## Ru (hcp): search over pressure for a target basal-plane phonon-limited resistivity at 300 K

Using PBEsol in the unnamed code, I vary the pressure until the basal-plane phonon-limited resistivity at 300 K of Ru (hcp) is 6.33 μΩ cm to within 0.06 μΩ cm. For this, I am restricted to runs at 0, 4, 8, 12 and 16 GPa.

Run 1 at 0 GPa: 6.72 μΩ cm.

My starting point was already at the end of the range, and the result there was too high. That leaves only one direction to go, so the next run was 8 GPa, which gave 6.02 μΩ cm.

The last two runs, joined by a straight line, point to about 4.5 GPa. The closest I can take is 4 GPa, which gives 6.35 μΩ cm.

That matches 6.33 μΩ cm within tolerance. Done.